**Picking one of the crystals that contain copper by its density**

To find which of 11 crystals that contain copper had a density of 3.264 g/cm³ (tolerance 0.200 g/cm³), I calculated the density candidate by candidate using VASP 6.6.1 with PBEsol. For every candidate the mean atomic mass was already available, as listed below.

| candidate | structure | mean atomic mass (u) |
|---|---|---|
| La2GaNi8Cu | P-6m2 | 73 |
| CuPtSb2 | P-3m1 | 126 |
| Al6CoNiCu4 | P2/m | 44 |
| RbLi2CuS2 | P-6m2 | 38 |
| Ni2CuAg3Sn2 | P-4m2 | 93 |
| Mg2CdCu3P4 | P-42m | 48 |
| Cu2GeTe3 | Imm2 | 97 |
| Co2CuPdO4 | P2/m | 44 |
| ScGaCu2O4 | R-3m | 38 |
| HfCdCuSnO6 | R3 | 57 |
| LaCu5 | P6/mmm | 76 |

I relied on a trend seen in earlier results for crystals that contain copper: a higher mean atomic mass mostly came with a higher density. First I calculated LaCu5. Its density was 8.319 g/cm³. That was too high, so I took a crystal with a lower mean atomic mass next: RbLi2CuS2, with a mean atomic mass of 38 u. It gave 3.226 g/cm³. Since that was close enough to 3.264 g/cm³, this crystal was the one sought.